We searched for the strain along [100] under uniaxial stress at which Mn2FeNi3 (Pmmm) had a mean nearest-neighbour distance of 2.3828 Å, allowing a deviation of 0.0030 Å. All runs used PBEsol in VASP 6.6.1. We restricted ourselves to -3, -2, -1 and 0 %, because no calculations could be carried out at any other setting.

At 0 %, the first calculation gave 2.4200 Å. We were too high at this stage. Since stretching a crystal usually moves its atoms apart, we moved to −1 %, on the side that should correct this. That run gave 2.4031 Å. We drew a straight line through the last two results. It crossed the target at about −2.2 %, so we ran the nearest available setting, −2 %, and got 2.3832 Å. This was within the tolerance, so the search stopped here.